Tuning the volume per atom of Co2Ni5 (Immm) by strain along [100] under uniaxial stress

Calculations with PET-OMat-S in UPET were used to locate the strain along [100] under uniaxial stress at which the volume per atom of Co2Ni5 (Immm) came to 10.86 Å³, within 0.01 Å³. Only the settings -1, 0, +1 and +2 % were available for the calculations.

The first run, at +1 %, gave 10.82 Å³.

Because stretching a crystal usually gives it more volume and the last result was too low, the search proceeded to +2 %. This run gave 10.87 Å³. This met the target of 10.86 Å³ within the tolerance, completing the search after two runs.